The task is to find the pressure at which AlGaPN (R3m) has a maximum zone-centre phonon frequency without LO shift of 702.2 cm⁻¹, to within 3.0 cm⁻¹. Each run uses PET-MAD-S 1.6 in UPET 0.3.1. Runs can only be done at 0, 2.5, 5 and 10 GPa. Nothing in between is available.

The search begins at 0 GPa, with a result of 680.4 cm⁻¹.

Run 1 was at an end of the available range. The value was too low. The search continues on the one remaining side. Setting 5 GPa gives 711.5 cm⁻¹.

A straight line through the last two runs reaches the target at about 3.5 GPa. The nearest available setting is 2.5 GPa, which gives 696.1 cm⁻¹.

Settings 2.5 GPa and 5 GPa are neighbours, and their results enclose 702.2 cm⁻¹. Both miss the tolerance. The best available choice is 2.5 GPa, giving 696.1 cm⁻¹, while a straight line between the two results crosses the target at about 3.5 GPa.